Finding the strain along [0001] under uniaxial stress that gives BeO (wurtzite) the wanted volume per atom

The aim here is to find the strain along [0001] under uniaxial stress at which BeO (wurtzite) has a volume per atom of 6.856 Å³, within 0.010 Å³. The calculations use SevenNet-l3i5 in SevenNet. The available runs cover -3, -1.5, 0, +1.5 and +3 %, and nothing in between or beyond.

The search begins at 0 %, with a result of 6.985 Å³. So far the result is too high. We know that stretching a crystal usually gives it more volume, so the search moves to -1.5 %. That run gives 6.918 Å³. A linear estimate from the last two runs points to about -2.9 %. We use -3 %, the closest setting available, and get 6.855 Å³. That counts as a match for the target, and the search ends here after three runs.

The table below lists every run from the text above, from first to last.

```
strain (%)  volume per atom (Å³)
0                          6.985
-1.5                       6.918
-3                         6.855
```